## A wanted effective hole mass among crystals of three elements: work so far

The task is to find, among 9 crystals of three elements, a crystal whose effective hole mass is 1.33 mₑ to within 0.04 mₑ. Each candidate is calculated separately using Quantum ESPRESSO with vdW-DF3-opt2.

For each candidate, the minimum direct gap from earlier calculations is listed below.

\begin{tabular}{lr}
\hline
candidate & minimum direct gap (eV) \\
\hline
Ge2As2O (Cmc2\_1) & 0.71 \\
SiPb2O4 (I4/mmm) & 2.14 \\
Zn2BeS3 (Imm2) & 2.79 \\
Si5SnN8 (I-4) & 3.34 \\
MgSc2Se4 (R-3m) & 1.85 \\
Ge3Te2Se (P3m1) & 0.64 \\
ZnMoO4 (I4\_1/a) & 1.75 \\
AlGeTe3 (P-31m) & 0.95 \\
ZnSn3O4 (Amm2) & 1.99 \\
\hline
\end{tabular}

Among crystals of three elements, earlier results show that a larger minimum direct gap mostly goes with a larger effective hole mass. I let this guide which candidate to try.

1. First I calculated ZnSn3O4, and the effective hole mass is 0.81 mₑ.
2. Since the result is too low, I moved to Zn2BeS3, whose minimum direct gap is larger at 2.79 eV. The result is 0.45 mₑ.
3. Against the rule of thumb, Zn2BeS3 took the result further from the target. The minimum direct gap is clearly not the only factor, and the search goes on. Since the result is too low, I moved to Si5SnN8, whose minimum direct gap is larger at 3.34 eV. The result is 1.34 mₑ.

This crystal meets the target of 1.33 mₑ, and I stopped the search here.